### Selection by ionisation energy within a set of films with (110) faces that contain arsenic

Which of the 13 films with (110) faces that contain arsenic has an ionisation energy of 5.674 eV, within 0.080 eV? To answer this, candidates were calculated one after another with r2SCAN in VASP. The crystal structures used in these calculations had previously been relaxed with PBEsol.

The band gap of each candidate, as obtained in earlier calculations, appears in the table below.

| candidate | crystal structure | film | band gap (eV) |
|---|---|---|---|
| AgAsPI(110) | Pmm2 | 5.5 Å | 0.5 |
| Cd2As2O7(110) | – | 11 Å, O at the surface | 2.6 |
| In5Sb2As3(110) | – | 11 Å, Sb at the surface | 0.7 |
| AlAs(110) | zinc blende | 14.1 Å | 1.1 |
| B4As3N(110) | – | 14 Å, N at the surface | 0.2 |
| Cd2As2SeO6(110) | – | 11 Å, Se at the surface | 2.1 |
| Al5As2P3(110) | – | 10 Å, As at the surface | 1.1 |
| LiAsSe2(110) | C2/m | 5.4 Å | 0.5 |
| Al2AsP(110) | – | 8 Å, P at the surface | 1.5 |
| CdGeAs2(110) | I-42d | 8.4 Å | 0.7 |
| ZnSnSbAs(110) | – | 9 Å, As at the surface | 0.4 |
| Sb2AsS2(110) | C2/m | 14.7 Å | 0.4 |
| Al2SbAs(110) | – | 9 Å, As at the surface | 1.1 |

The selection relied on a trend seen in earlier results for films with (110) faces that contain arsenic, in which a larger band gap usually accompanies a higher ionisation energy.

For the first candidate, CdGeAs2(110), the calculation gave 5.175 eV. Since the value was too low, AlAs(110) was calculated next, its band gap of 1.1 eV being larger. The result was 5.626 eV. This crystal thus satisfies the target of 5.674 eV and concludes the search.